We seek the biaxial strain in the (11-20) plane at which ScInO3 (P3m1) has a minimum direct gap of 2.665 eV, within 0.010 eV. The answer comes from r2SCAN calculations in VASP 6.6.1. The available settings are -2.4, -1.2, 0, +1.2 and +2.4 %. No others can be used.

At 0 %, the first run yields 2.740 eV.

This lies above the target. To learn which way to go, a second run follows at -1.2 %. It yields 2.799 eV.

A linear estimate from the last two runs points to about +1.5 %. We run the closest setting, +1.2 %, and get 2.667 eV.

The result lies within the tolerance. No further runs are needed.